# Looking through crystals that contain oxygen for a given density

Among 11 crystals that contain oxygen, which one has a density of 5.87 g/cm³ to within 0.10 g/cm³? We calculate the density with PBE in VASP, taking one candidate at a time. For every candidate we already know the mean atomic mass, as given in the following table.

```
candidate	mean atomic mass (u)
ZnCu3O4 (Imm2)	40
ScRu2BiO6 (R3)	55
BaSrHfTiO6 (Amm2)	55
Hf2TiGeO8 (P-4m2)	50
TiSi2SnO8 (Pmmm)	29
Mg2ZnCdO4 (Pm)	36
SrHfO3 (I4/mcm)	63
Zn3AlGa2Tl3O12 (Cm)	56
InAgTeO (P3m1)	92
ZrSiGeO6 (P2)	32
MgAl2PbO6 (P4/mmm)	38
```

We know from earlier results that, within crystals that contain oxygen, a higher mean atomic mass usually comes with a higher density, and we let this guide the choice.

Our first calculation is for Mg2ZnCdO4, and the result is 4.51 g/cm³. Too low. Following the rule of thumb, we move to a higher mean atomic mass and calculate ScRu2BiO6 (55 u), which gives 7.50 g/cm³. The result lies above the target, and we therefore turn to a crystal with a lower mean atomic mass: MgAl2PbO6, whose mean atomic mass is 38 u. It gives 5.95 g/cm³. The result agrees with the target within the tolerance, so the search ends with this crystal.